Among 13 films that contain boron, one with an ionisation energy of 5.195 eV, within 0.040 eV, is sought. Each candidate gets its own PBEsol calculation in Quantum ESPRESSO.

From earlier calculations, band gap for each candidate is as follows.

| candidate | crystal structure | film | band gap (eV) |
|---|---|---|---|
| LiBO2(010) | P2_1/c | 6.6 Å | 5.27 |
| Al2BAs2P(010) | – | 11 Å, P at the surface | 0.57 |
| Al2B2SbAs3(010) | Cm | 3.7 Å | 1.26 |
| Ca2ZrGeB2P2(100) | – | 8 Å, Zr at the surface | 0.26 |
| B4PN3(11-20) | P3m1 | 5.4 Å | 1.02 |
| InBAsN(11-20) | R3m | 3.5 Å | 1.66 |
| B10As2P3N5(11-20) | – | 7 Å, As at the surface | 0.22 |
| AlBSbAs(11-20) | P3m1 | 3.8 Å | 0.72 |
| AlB3PN3(010) | Cm | 4.2 Å | 0.68 |
| GaBP2(11-20) | R3m | 3.5 Å | 1.51 |
| B5Sb2AsP2(11-20) | R3m | 3.4 Å | 1.21 |
| AlB2N3(11-20) | P3m1 | 5.5 Å | 2.75 |
| BP(110) | zinc blende | 16.0 Å | 0.28 |

For films that contain boron, earlier calculations found a higher ionisation energy mostly where the band gap is larger. The next candidate is picked on that basis.

A first calculation for LiBO2(010) gives 6.367 eV.

That is too high, so the next candidate should have a smaller band gap: AlB2N3(11-20), with 2.75 eV, which gives 5.321 eV.

Since the value is too high, InBAsN(11-20) is tried next for its smaller band gap of 1.66 eV. It gives 5.171 eV.

Found after three runs: this crystal is within the tolerance of the target value.